The task is to find the biaxial strain in the (0001) plane at which GaB4P2N3 (R3m) has a mean nearest-neighbour distance of 1.6917 Å, within 0.0006 Å. For this, calculations are made with GFN1-xTB in tblite. It should be kept in mind that runs are possible at 0, +1, +2 and +3 % and at no other settings.

At 0 %, the first run gives 1.6807 Å. A value that is too low has been obtained. As stretching a crystal usually moves its atoms apart, the next run is made at +1 %. This run yields 1.6847 Å. By a linear estimate through the last two points, about +2.7 % would be needed. The run is therefore made at +3 %, the nearest available setting, and gives 1.6921 Å. The required accuracy has been reached, and the search is finished with three runs.